# Dependence of the density of BP (wurtzite) on pressure, with a search for a set value

The aim is to find the pressure that brings the density of BP (wurtzite) to 3.135 g/cm³ within 0.010 g/cm³, using PBEsol calculations performed in Quantum ESPRESSO 7.5. The available runs are restricted to the settings 0, 4, 8 and 16 GPa.

Starting at 0 GPa, the calculation returns 3.005 g/cm³. As the current value is too low and pressure raises the density, the search moves to 8 GPa. The result there is 3.138 g/cm³. The value is within the tolerance of the target, so the search stops here, after two runs in total.